Among 10 crystals that contain niobium, which one has an elastic constant C11 of 392.4 GPa to within 10.0 GPa? I find out by calculating candidates one by one with PET-OMat-S, in UPET.

For each candidate, the table gives its formation energy from earlier calculations.

```
candidate        formation energy (eV/atom)
NbAlC2 (P4/mmm)                      −0.012
Nb3V3Mn2 (R3m)                       −0.048
TiNbCo4 (F-43m)                      −0.237
Ta3Nb2C5 (R-3m)                      −0.593
NbCu (R-3m)                           0.259
NbAl5 (P6_322)                       −0.220
Hf2Nb3N5 (R-3m)                      −1.301
Nb2Cu3 (P4/nmm)                       0.066
Nb3Ir (Pm-3n)                        −0.441
TiNbV2N4 (P3m1)                      −1.169
```

For crystals that contain niobium, earlier results show that a lower elastic constant C11 mostly comes with a higher formation energy. This guides my choice among the candidates. For NbAl5, the first candidate, the result is 190.4 GPa. The result stays under the target, so the next candidate should have a lower formation energy. For TiNbV2N4, with −1.169 eV/atom, I get 322.9 GPa. To bring the value up I take Hf2Nb3N5, whose formation energy of −1.301 eV/atom is lower. It yields 405.8 GPa. The search ends without a match. From the results so far and the rule that guided the search, the wanted crystal should have a formation energy between −1.301 eV/atom and −1.169 eV/atom, but none of the untried candidates falls in that range. The closest result was that of Hf2Nb3N5, at 405.8 GPa.